We want to find the strain along [001] under uniaxial stress at which B3AsO6 (C2) attains a volume per atom of 11.25 Å³, to within 0.02 Å³. This is done with a series of calculations using PBEsol in GPAW. For this question we are restricted to runs at 0, +1, +2 and +3 %.

The first run, at 0 %, gives 10.92 Å³. The result up to this point is too low. It is known that stretching a crystal usually gives it more volume, so the setting has to be shifted accordingly, and with +1 % the calculation gives 11.03 Å³. From the last two points, a straight line hits the target at about +3.0 %. Running at +3 %, as close as the settings allow, yields 11.25 Å³. This lies within the tolerance of the target, so the search ends here.